## Searching over the share of Cu replaced by Pd for a wanted lattice parameter b in Cu4Ag3Pt (Pmm2)

We look for the share of Cu replaced by Pd that brings the lattice parameter b of Cu4Ag3Pt (Pmm2) to 3.90 Å (tolerance 0.01 Å), calculating with r2SCAN in VASP. Keep in mind that runs are restricted to 0, 6.25, 12.5 and 25 %.

The search begins at 0 %, with a result of 3.97 Å. We started at the end of the range, and the result came out too high. That leaves settings on one side only. Next is 6.25 %, which gives 3.95 Å. A straight line through the last two runs reaches the target at about 21.9 %. The nearest available setting is 25 %, which gives 3.83 Å. The linear estimate from the last two runs is about 14.1 %. The closest available setting is 12.5 %, and it gives 3.90 Å. Close enough to the target of 3.90 Å. The search ends after four runs.